**Results of the minimum direct gap search over crystals of space group R3**

Here is the search for a minimum direct gap of 2.8 eV, within 0.1 eV, among 11 crystals of space group R3. Each candidate was calculated in turn with PBE+D3(BJ) in Quantum ESPRESSO. The crystal structures were relaxed with PBEsol before these calculations.

The table gives the mean atomic mass, known beforehand, for each candidate.

```
candidate	mean atomic mass (u)
MgZn5O6	37.3
Zn2GeSnO6	41.8
CaZn5O6	38.6
Mg2GeSnO6	33.6
Al3InO6	29.2
Si3Ge3N8	29.6
Al2GaInO6	33.5
Al3GaO6	24.7
AlGaIn2O6	42.2
MgCdSn2O6	47.0
Cd2GeSnO6	51.2
```

Among crystals of space group R3, a higher mean atomic mass has mostly gone with a smaller minimum direct gap in earlier results. That steered which candidate I picked next. I started with Zn2GeSnO6, which gave 1.5 eV. Too low, so I picked Al2GaInO6, whose mean atomic mass of 33.5 u is lower. Its result was 3.4 eV. A linear estimate from the last two results gives a mean atomic mass of about 36.1 u. The nearest candidate still left was MgZn5O6 (37.3 u), which gave 1.2 eV. Going by a straight line through the last two results, a mean atomic mass of about 34.5 u should hit the target. That made Mg2GeSnO6, with 33.6 u, the next choice, and it gave 2.8 eV. This one fits, and the search ended after four runs.